We screened 11 crystals of four elements for a minimum direct gap of 0.750 eV, within 0.080 eV, by calculating one candidate at a time with vdW-DF-cx in VASP 6.6.1. The crystal structures had been relaxed with PBEsol before these calculations. Each candidate is listed below together with its known mean atomic mass.

```
candidate	structure	mean atomic mass (u)
CaPbSb4O12	P-31m	51.5
GaCu2BSe4	I-4	65.4
Sr2HfTiO6	P4/mmm	49.8
La2TaSbO8	Cm	59.0
GaCu2BTe4	I-4	89.8
Sr2TaAlO6	P4/mmm	47.9
CsLiTa2O6	Fm-3m	59.8
Mg3HgTeS3	Cm	62.2
CsGeI2Cl	Pmm2	99.0
Ba2HfTiO6	P4/mmm	59.7
Zr2SiPbO8	I-4m2	45.5
```

Earlier results for crystals of four elements showed that those with a higher mean atomic mass mostly had a smaller minimum direct gap. This trend guided the choice of candidates. The calculation for Sr2HfTiO6, the first candidate, yielded 2.545 eV. The result exceeded the target, so a candidate with a higher mean atomic mass was calculated next. For GaCu2BTe4, with 89.8 u, the result was 0.937 eV. A linear estimate based on the last two results gave a mean atomic mass of about 94.5 u. The candidate CsGeI2Cl, with 99.0 u, was closest and resulted in 0.719 eV. This value fell within the tolerance, so the crystal was accepted and the search was concluded.